Among 14 crystals that contain selenium, we are looking for one whose band gap is 0.615 eV, to within 0.060 eV. Each candidate is calculated in turn with HSE06 in VASP 6.6.1. The crystal structures had been relaxed beforehand with PBEsol. The following table gives the known mean atomic mass for every candidate.

```
candidate     structure  mean atomic mass (u)
ZnCdSe2O6        P2_1/c                 43.17
Hg6Sn2TeSe7          Pm                132.58
KFeSe2             C2/c                 63.22
ZrSe2            P2_1/c                 83.06
Pb4SeS3          P4/mmm                125.49
BePb3SeS3           R3m                100.72
Cd4Hg2Se3S3        P3m1                 98.66
Mg2SnSe3           Immm                 67.37
In2SeS           Pmn2_1                 85.17
GeSn3Se8             C2                 88.38
Cd2SeS           Pmc2_1                 83.96
Cd4Te2SeS          P3m1                101.98
Al2GaInSe2S4         Pm                 52.47
MgPb2Se2S        Cmc2_1                104.78
```

For crystals that contain selenium, earlier results point to an opposite trend: a higher mean atomic mass mostly means a smaller band gap. That trend guides our choice.

Starting with ZnCdSe2O6, we find a band gap of 4.866 eV. The result is above the target. We therefore move to a higher mean atomic mass and try Hg6Sn2TeSe7 (132.58 u), which gives 0.000 eV. A straight line through the last two results puts the target at a mean atomic mass of about 121.28 u. Of the candidates left, Pb4SeS3 comes nearest (125.49 u), and it gives 0.607 eV. With that, this crystal meets the target of 0.615 eV, and no further candidates need checking.